We want to find the strain along [1-100] under uniaxial stress at which the volume per atom of AsI3 (R-3) comes to 38.61 Å³, to within 0.06 Å³, and use PET-MAD-S 1.6+D3(BJ) calculations in UPET 0.3.1 for this purpose. Runs exist for -1, 0, +1 and +2 % and for no other settings, so the question has to be answered on this grid.

A first calculation at 0 % yields 37.82 Å³. Our current result is too low. We know from physics that stretching a crystal usually gives it more volume. This points to +2 % as the next setting, and the calculation gives 38.58 Å³. The result therefore meets the target of 38.61 Å³ within the tolerance, and we end the search.